To find which of 12 crystals that contain arsenic had a minimum direct gap of 0.977 eV (tolerance 0.040 eV), I calculated the minimum direct gap candidate by candidate using the unnamed plane-wave code with HSE06+D3(BJ)-ATM. The geometries came from an earlier relaxation with PBEsol. The table below gives the known mean atomic mass of each candidate.

```
candidate      structure  mean atomic mass (u)
PtAs2               Pa-3                   115
In6SbAs2P3          P31m                    88
Ga3AlAs4             R3m                    67
Mg4As2Se           P-6m2                    47
Ga2InAs3           I-4m2                    80
Al5In2Sb4AsP2         Cm                    71
Mg4As2S            P-6m2                    40
Ga5SbAs2P2          Imm2                    68
Ga3InAs4           P-43m                    78
Mg4As2Te           P-6m2                    54
GaIn3As4             R3m                    89
AlGa2In3As6         C222                    80
```

Among crystals that contain arsenic, earlier results showed mean atomic mass and minimum direct gap mostly moving in opposite directions: a higher mean atomic mass usually meant a smaller minimum direct gap. This guided the choice.

My first pick was GaIn3As4, with a result of 0.349 eV.

Since the value was too low, I went for Mg4As2Te, with a lower mean atomic mass of 54 u. It came out at 1.617 eV.

A straight line through the last two results put the target at a mean atomic mass of about 72 u. Of the crystals left, Al5In2Sb4AsP2 came nearest (71 u), and it gave 1.302 eV.

From a linear estimate based on the last two results, the target corresponded to a mean atomic mass of roughly 89 u. The closest remaining candidate was In6SbAs2P3, at 88 u, which gave 0.622 eV.

The result fell short, so the next pick was Ga3InAs4, which has a lower mean atomic mass (78 u). That gave 0.981 eV.

With this crystal inside the tolerance, the search was complete after five runs.